# Determination of the biaxial strain in the (010) plane that yields a prescribed mean nearest-neighbour distance in Si2GeSnC2 (Imm2)

The biaxial strain in the (010) plane at which the mean nearest-neighbour distance of Si2GeSnC2 (Imm2) reaches 2.0418 Å, within 0.0005 Å, is sought here by calculations with LDA in SIESTA. The settings considered here are restricted to -0.75, 0, +0.75 and +1.5 %.

The search is begun at 0 %, where 2.0382 Å is found. It is known that stretching a crystal usually moves its atoms apart. With the current value too low, the calculation was therefore repeated at +1.5 %, which yielded 2.0452 Å.

A straight line through the last two runs reaches the target at about +0.77 %. The nearest available setting, +0.75 %, gives 2.0415 Å. This lies within the tolerance, and the search was concluded after three runs.